This study addressed the thickness of a film with (110) faces required for a band gap of 4.374 eV in KCl (CsCl type), within 0.007 eV. The band gap was calculated with PBEsol using GPAW 26.7.0. Only the settings 7.9, 10.6, 13.2 and 15.9 Å were available for the calculations.

The search began at 15.9 Å, which gave 4.396 eV.

With the first result too high at an end of the available range, all remaining candidates lay on a single side. 13.2 Å was tried next and gave 4.375 eV. This met the target of 4.374 eV within the tolerance, completing the search after two runs.